## Picking a crystal from crystals that contain tantalum by its density

The question is which of 11 crystals that contain tantalum has a density of 8.789 g/cm³, within 0.300 g/cm³. I calculated candidates one at a time using PBEsol in Quantum ESPRESSO. I had the mean atomic mass for every candidate beforehand. Here it is:

```
candidate   structure  mean atomic mass (u)
CaTa2Bi2O9     I4/mmm                  68.9
NaTa2O6         Fd-3m                  53.4
TaCoAgRu         Pmmm                 112.2
TaAlO4           C2/m                  45.3
TaVO5              Pm                  44.6
TaNbO4           Pmmm                  56.3
Rb3TaO8         I-42m                  47.1
Ta2CuIr        I4/mmm                 154.4
Ta2F             Fmmm                 127.0
Ta2NbCN2         P3m1                  82.5
TaO2F          P4/mmm                  58.0
```

The choice follows a trend seen earlier among crystals that contain tantalum, where a higher mean atomic mass mostly goes with a higher density. I started with TaO2F, which gives 6.364 g/cm³. Too low. I moved to Ta2NbCN2, whose mean atomic mass is higher at 82.5 u, and got 12.653 g/cm³. By a straight line through the two latest results, the target lies near a mean atomic mass of 67.4 u. So next is CaTa2Bi2O9, at 68.9 u: 8.719 g/cm³. This is the crystal I was looking for, so the search ends here.